Runs with PBEsol in SIESTA were carried out on ScH2 (fluorite) to find the biaxial strain in the (001) plane that gives a mean nearest-neighbour distance of 2.046 Å, within 0.001 Å. The runs are limited to 0, +1, +2 and +3 %, and no other settings can be calculated.

A first run was made at +1 %, giving 2.055 Å.

With the value so far being too high, the search is moved towards 0 %, because stretching a crystal usually moves its atoms apart. This run gives 2.046 Å.

With 2.046 Å at 0 %, the target is reached within the tolerance after two runs.